Below, 17 crystals that contain platinum are examined one at a time until one has a maximum lasting d-shell moment within 0.1 μB of 2.6 μB. Each maximum lasting d-shell moment is calculated with PBEsol+DMFT in w2dynamics. The structures used here are not relaxed with the same method. They were relaxed earlier with PBEsol. DMFT describes the paramagnet at 600 K. We already have the maximum instantaneous d-shell moment of every candidate from earlier calculations. These values are:

| candidate | structure | max. instantaneous moment of a d shell (μB) |
|---|---|---|
| Co3Pt2 | P-3m1 | 1.759 |
| CoCuPdPt | Pmmm | 1.970 |
| Fe3Ni2Pt | Pmma | 2.664 |
| CoNiPt4 | P4/mmm | 1.792 |
| CoCu3Pt4O8 | R-3m | 1.171 |
| Co3Ni4Pt | P2/m | 1.713 |
| Co7Pt | Fm-3m | 1.674 |
| NiPt | P4/mmm | 1.064 |
| FePt | P4/mmm | 2.790 |
| Mn4Co3Pt | P4/mmm | 3.694 |
| TaAlCoPt | P4mm | 1.401 |
| Co4Pt5 | I4/mmm | 1.781 |
| Fe3Ni7PdPt | Pmmm | 2.833 |
| Ni2Pt | CdI2 type | 1.056 |
| Co2PdPt | Pmmm | 1.883 |
| Co2NiPt | Amm2 | 1.714 |
| Ca2NiPtO6 | P-3m1 | 1.176 |

We rely on a trend seen in earlier results for crystals that contain platinum. Those with a larger maximum instantaneous d-shell moment mostly have a larger maximum lasting d-shell moment.

Starting with Mn4Co3Pt, we obtain 3.5 μB.

The value is too high, which points to a smaller maximum instantaneous d-shell moment. The next choice, Fe3Ni7PdPt at 2.833 μB, yields 2.6 μB.

This is the crystal we were looking for, and the search ends here.